At what share of Ga replaced by In does the volume per atom of Ga2AsN (P-4m2) reach 17.8 Å³, to within 0.2 Å³? We answer this with calculations using PBEsol in SIESTA 5.4.2. The settings at which a run can be made are 0, 25, 50, 75 and 100 %, and none besides.

Starting at 75 %, the result is 20.3 Å³. Since the result is too high and its trend is not yet known, a second calculation is carried out at 50 %, giving 19.0 Å³. From a linear estimate, about 27 % should hit the target. The closest available setting is 25 %, and its result is 17.8 Å³. This meets the target of 17.8 Å³ within the tolerance, and the search ends after three runs.